Question: at which thickness of a film with (010) faces does the density of states near the Fermi level of VW3 (Cmmm) reach 1.23 states/eV per atom, within 0.02 states/eV per atom? Answered with LDA calculations in SIESTA. Structures were relaxed beforehand with r2SCAN. Only the settings 4.4, 6.7, 8.9 and 11.1 Å are open for runs.

Starting at 11.1 Å, the result is 0.78 states/eV per atom. The first run used a setting at one end of the available range, and its value came out too low. Only settings on one side remain, so the next run uses 6.7 Å. It gives 1.03 states/eV per atom.

Continuing in the same direction to 4.4 Å gives 1.24 states/eV per atom. That is near enough to 1.23 states/eV per atom, so the search ends after three runs.